Which of 12 crystals of four elements has a Young's modulus of 261.8 GPa, within 9.0 GPa? The Young's modulus is calculated with SevenNet-0+D3(BJ) in SevenNet 0.13.0, one candidate at a time. The formation energy of each candidate is known from earlier calculations:

| candidate | formation energy (eV/atom) |
|---|---|
| Ba2TaAlO6 (Fm-3m) | -3.1290 |
| HfSn3SeS7 (P3m1) | -0.8066 |
| AlInCu2O4 (P2/m) | -1.5851 |
| InSb3Te5Se (Pm) | -0.2239 |
| AlGa4InAs6 (Cm) | -0.3057 |
| Ga2In2TeSe3 (P3m1) | -0.4524 |
| ZnBe2Cd3S6 (P1) | -0.8179 |
| HfTi2SiO8 (Immm) | -3.0807 |
| MgZrTiO5 (Cmc2_1) | -3.1272 |
| Sc3AlIn2N6 (C2/m) | -1.1966 |
| SrTaSbO6 (F-43m) | -2.4487 |
| SiSnN2O (Cc) | -1.0204 |

Earlier results for crystals of four elements show that a higher formation energy mostly goes with a lower Young's modulus. This guides the choice among the candidates. The first candidate is AlGa4InAs6, with a Young's modulus of 66.0 GPa. The result is too low, so SrTaSbO6 follows, with a lower formation energy of -2.4487 eV/atom. It yields 265.3 GPa. This crystal meets the target 261.8 GPa within the tolerance and ends the search after two runs.